# Selecting from crystals that contain germanium by maximum zone-centre phonon frequency without LO shift

Task: among 14 crystals that contain germanium, find one whose maximum zone-centre phonon frequency without LO shift is 664 cm⁻¹, within 30 cm⁻¹. The maximum zone-centre phonon frequency without LO shift comes from MACE-MPA-0+D3(BJ) calculations in MACE 0.3.16, done one at a time.

The candidates and their known mean atomic masses are as follows.

| candidate | structure | mean atomic mass (u) |
|---|---|---|
| GePbCO | P3m1 | 76.96 |
| HfSi2GeO8 | C2 | 36.27 |
| Si2GeSnO8 | Pmmm | 31.29 |
| Si3Ge6SnPb2 | P31m | 87.76 |
| GeSnSe4 | C2/m | 84.54 |
| GeSnO3 | R32 | 47.87 |
| ZnGe2SnN4 | Cm | 48.17 |
| Si2GePbO8 | C2 | 38.67 |
| HfGeO4 | P-42_1m | 52.52 |
| MgGeO3 | P4mm | 28.99 |
| PbGeO3 | R32 | 65.57 |
| NaGeNO | Pca2_1 | 31.41 |
| Ge2SeS3 | P3m1 | 53.40 |
| BaGeCO | P3m1 | 59.49 |

Among crystals that contain germanium, a higher mean atomic mass mostly goes with a lower maximum zone-centre phonon frequency without LO shift, according to earlier results. The search uses this as a guide. The first calculation, for Si2GeSnO8, gives 929 cm⁻¹. Too high. The search moves to a higher mean atomic mass and takes HfGeO4 (52.52 u). Its result is 801 cm⁻¹. By a linear estimate from the last two results, the target lies near a mean atomic mass of 75.24 u. The closest candidate left is GePbCO (76.96 u). It gives 502 cm⁻¹. The last two results, on a straight line, point to a mean atomic mass of about 63.72 u. Among those left, PbGeO3 is closest with 65.57 u. Its result is 649 cm⁻¹. That settles it: this is the crystal that was looked for.